Target: a defect formation energy of 6.2 eV, with a tolerance of 0.3 eV, from a pool of 9 magnesium vacancies. We calculate candidates one by one with PBEsol in VASP. Earlier calculations give the outward shift of the neighbours of each candidate. The table below lists them.

| candidate | crystal structure | defect | mean outward shift of neighbours (Å) |
|---|---|---|---|
| CaMgO4 | P2_1/c | Mg vacancy, cell of 23 atoms | 0.2 |
| Mg3Cu5 | C222 | Mg vacancy (next to 10 Cu and 2 Mg), cell of 31 atoms | -0.1 |
| Mg5ZnO6 | C2/m | Mg vacancy (site 3 of 3), cell of 23 atoms | 0.1 |
| MgCdS2 | P3m1 | Mg vacancy, cell of 35 atoms | 0.0 |
| MgS | P6_3mc | Mg vacancy (site 1 of 2), cell of 31 atoms | 0.2 |
| MgMn3Te4 | P-4m2 | Mg vacancy, cell of 31 atoms | -0.2 |
| Mg2HgTe2Se | I-4m2 | Mg vacancy, +2.4% biaxial strain in the (001) plane, cell of 29 atoms | -0.2 |
| MgZn2O3 | I-4m2 | Mg vacancy, cell of 29 atoms | 0.2 |
| MgAgSb | I-4m2 | Mg vacancy, +1.2% biaxial strain in the (001) plane, cell of 23 atoms | -0.1 |

Among magnesium vacancies, a larger outward shift of the neighbours has mostly gone with a higher defect formation energy in earlier results. That guides which candidate we try.

The first candidate is the Mg vacancy in Mg5ZnO6, and its defect formation energy comes out as 8.3 eV. Above the target, so a smaller outward shift of the neighbours is next: the Mg vacancy in MgCdS2 with 0.0 Å. Result: 6.0 eV. That matches the target 6.2 eV within the tolerance, so this is the crystal we wanted.